Locating a crystal of required band gap among crystals that contain aluminium

The task is to find, among 13 crystals that contain aluminium, one with a band gap of 0.79 eV ± 0.08 eV. The candidates are calculated one after another with WC in GPAW. The structures were not relaxed with the method used here but were obtained earlier with PBE. The mean atomic mass of each candidate is known beforehand. The values are:

| candidate | structure | mean atomic mass (u) |
|---|---|---|
| AlGaO3 | R-3 | 28.9 |
| Al2Se3 | Cc | 58.2 |
| Al6GaBP8 | P-42m | 30.6 |
| Sc4AlInN6 | Pmmm | 33.8 |
| AlNiAgPt | P4mm | 97.2 |
| Al3GaB2P6 | Cm | 29.8 |
| TiAl2 | Cmmm | 33.9 |
| AlFe2B2 | Cmmm | 32.1 |
| AlNiCuAg | F-43m | 64.3 |
| Al3GaB2As6 | Cm | 51.8 |
| Al4SbAs2P | Cm | 51.3 |
| AlCoAgPt | P4mm | 97.2 |
| AlIn2N3 | I-4m2 | 49.8 |

For crystals that contain aluminium, earlier results suggest that a higher mean atomic mass usually comes with a smaller band gap, so the choice follows that trend.

1. The search begins with Al3GaB2As6, and the result is 0.30 eV.
2. The last value is too low. Choosing a lower mean atomic mass leads to Sc4AlInN6, with a mean atomic mass of 33.8 u, which gives 0.79 eV.

The search ends here after two runs: this crystal meets the target.